At which pressure does GaInP2 (Cm) attain a lattice parameter a of 6.875 Å within 0.003 Å? I address this question with PET-OMAD-S in UPET 0.3.1. I could only run calculations at 0, 0.5, 1, 1.5 and 2 GPa, so the answer is restricted to these settings.

The initial run at 0 GPa gives a value of 6.920 Å. At this point my result was too high. It is known that pressure usually shortens the lattice parameters, so the next setting I chose was 1 GPa, and it yielded 6.888 Å.

From a linear estimate based on the last two runs, I expect the target near 1.41 GPa. I run the closest available setting, 1.5 GPa, and obtain 6.873 Å. I reach the target at 1.5 GPa with 6.873 Å, after three runs in total.